We look for the pressure that brings the lattice parameter a of SrPbAsI (Pmm2) to 4.268 Å within 0.007 Å, using PET-OMAD-S in UPET. Only 0, 0.5, 1, 1.5 and 2 GPa are available as settings for the runs.

The first run, at 0 GPa, gives 4.347 Å. The current result is too high. We use the fact that pressure usually shortens the lattice parameters and choose 0.5 GPa as the next setting. This run gives 4.310 Å. A linear estimate puts the target at about 1.07 GPa. The closest available setting is 1 GPa, which yields 4.271 Å. The result meets the target 4.268 Å within the tolerance, and we stop here after three runs.

Here are all the runs from the steps above, listed in the order in which they run.

```
pressure (GPa)	a (Å)
0	4.347
0.5	4.310
1	4.271
```